# Finding the biaxial strain in the (10-10) plane at which Ti3Ta3Si2C4 (P3m1) reaches the wanted density

At what biaxial strain in the (10-10) plane does the density of Ti3Ta3Si2C4 (P3m1) come to 8.950 g/cm³, within 0.020 g/cm³? The runs below, done with PBEsol in VASP 6.6.1, answer this. Keep in mind that we can run it at 0, +1.5, +3 and +4.5 %, and at no other setting.

Starting at +4.5 %, the result was 8.508 g/cm³.

The value so far is too low. Since stretching a crystal usually lowers its density, the next setting belongs on the side that corrects this, so I tried +3 %, which gives 8.664 g/cm³.

A linear estimate from the last two runs gives about +0.3 %. The next run was therefore at 0 %, the nearest available setting, with a result of 8.960 g/cm³.

This result is close enough to 8.950 g/cm³, so no further runs are needed. The search took three runs in total.